Which of 9 crystals with the rock-salt structure has a minimum direct gap of 2.8 eV, to within 0.1 eV, is determined by calculating one candidate after another with revPBE in Quantum ESPRESSO 7.5. The volume per atom of each candidate, known from earlier calculations, is listed in the following table.

<table>
<tr><th>candidate</th><th>volume per atom (Å³)</th></tr>
<tr><td>CaO</td><td>14.39</td></tr>
<tr><td>SrTe</td><td>39.10</td></tr>
<tr><td>AlN</td><td>8.43</td></tr>
<tr><td>GaN</td><td>9.87</td></tr>
<tr><td>SrSe</td><td>32.15</td></tr>
<tr><td>CaTe</td><td>33.71</td></tr>
<tr><td>CaSe</td><td>27.24</td></tr>
<tr><td>SrS</td><td>28.54</td></tr>
<tr><td>CaS</td><td>23.93</td></tr>
</table>

The choice of the next candidate was guided by earlier results for crystals with the rock-salt structure, according to which the minimum direct gap mostly falls as the volume per atom rises.

The search is started with SrS, which gives 3.1 eV.

Since the value is too high, the search moves to a larger volume per atom. For SrSe, with 32.15 Å³, 2.9 eV is obtained.

This is within the tolerance of the target, 2.8 eV, and this crystal is therefore identified as the one sought. The search ended after two runs.